Candidates from crystals of space group Imm2 for a given effective electron mass

Using VASP 6.6.1 with r2SCAN, candidates among 9 crystals of space group Imm2 are calculated one by one until one has an effective electron mass of 0.172 mₑ, within 0.010 mₑ. Geometries come from an earlier relaxation with PBEsol. The table below gives the minimum direct gap of the candidates as found in earlier calculations.

```
candidate    minimum direct gap (eV)
Ga3SbAsP                         0.7
ScAlInN3                         2.6
AlGa4In2P7                       1.6
Si3GeSn2                         0.4
Hf2SeS3                          0.6
Al6InSb5As2                      1.1
Si5Sn                            0.8
LuGaO3                           4.1
AlIn2SbAs2                       0.5
```

Among crystals of space group Imm2, a larger minimum direct gap mostly goes with a larger effective electron mass, according to earlier results. The choice follows this. Run 1 is AlIn2SbAs2. Result: 0.048 mₑ. The result lies below the target. The next candidate therefore has a larger minimum direct gap: AlGa4In2P7, at 1.6 eV, which gives 0.343 mₑ. Linear estimate: target at a minimum direct gap near 1.0 eV. Of the remaining candidates, Al6InSb5As2 at 1.1 eV comes closest. Result: 0.165 mₑ. It meets the target of 0.172 mₑ. This is the crystal sought.